At which thickness of a film with (110) faces does the net spin moment per atom of Fe3Si (Fm-3m) reach 1.55 μB, within 0.01 μB? I answer this question with calculations using PBE in VASP 6.6.1. Calculations are available only at the following settings: 4, 5.9, 7.9 and 9.9 Å.

At 7.9 Å, the starting point, the result is 1.47 μB.

As the value is too low and its dependence on the setting is not yet known, I made a second run at 5.9 Å. It gives 1.55 μB.

This meets the target of 1.55 μB within the tolerance, which concludes the search.